Adjustment of biaxial strain in the (0001) plane to set the density of Al4C3 (R-3m)

The aim was to find the biaxial strain in the (0001) plane at which the density of Al4C3 (R-3m) reached 2.75 g/cm³, within 0.01 g/cm³. This was answered with PBE calculations in VASP 6.6.1. Only the settings 0, +1.5, +3 and +4.5 % were available for the runs.

The run at 0 % came first and gave 2.93 g/cm³. The next setting, +3 %, was chosen on the side indicated by the fact that stretching a crystal usually lowers its density, as the value so far was too high. It gave 2.79 g/cm³. From the last two runs, a linear estimate pointed to about +3.9 %. At +4.5 %, the nearest setting available, the result was 2.72 g/cm³. The search stopped here with no setting inside the tolerance. The target, 2.75 g/cm³, lay between the results of the adjacent settings +3 % and +4.5 %, and neither was within the tolerance. Of the two, +4.5 % was closer, with 2.72 g/cm³. A straight line between the results met the target at about +3.9 %.

The table below records every run in the order in which it was carried out.

<table>
<tr><th>strain (%)</th><th>density (g/cm³)</th></tr>
<tr><td>0</td><td>2.93</td></tr>
<tr><td>3</td><td>2.79</td></tr>
<tr><td>4.5</td><td>2.72</td></tr>
</table>